The task is to find the pressure at which Ge5Se3S2 (C2/m) has a mean nearest-neighbour distance of 2.6851 Å, to within 0.0009 Å. The mean nearest-neighbour distance is calculated with PBEsol in VASP 6.6.1. We are restricted to runs at 0, 0.5, 1 and 1.5 GPa.

We start at 0 GPa. The result is 2.7037 Å.
It is known that pressure usually brings the atoms closer together. Since the value so far is too high, this points the search toward 0.5 GPa, and that setting gives 2.6974 Å.
A linear estimate based on the last two runs gives about 1.48 GPa. Running at the nearest setting, 1.5 GPa, yields 2.6852 Å.
No more runs are needed, since this result is within the tolerance of the target.